What biaxial strain in the (0001) plane gives TiSiC2 (P3m1) the effective electron mass we are after

We set out to find which biaxial strain in the (0001) plane gives TiSiC2 (P3m1) an effective electron mass of 0.859 mₑ, within 0.005 mₑ, by calculating with PBEsol in VASP 6.6.1. Only certain settings are open to the calculations here, namely -1.5, 0, +1.5 and +3 %.

The opening run is made at 0 % and returns 0.887 mₑ.

That is too high, and a single run does not show which way to go, so a second is made at +3 %. It gives 0.820 mₑ.

If the last two results are joined by a straight line, the target lies at about +1.3 %. The nearest setting available, +1.5 %, gives 0.857 mₑ.

That lies within the tolerance, and no further runs are needed.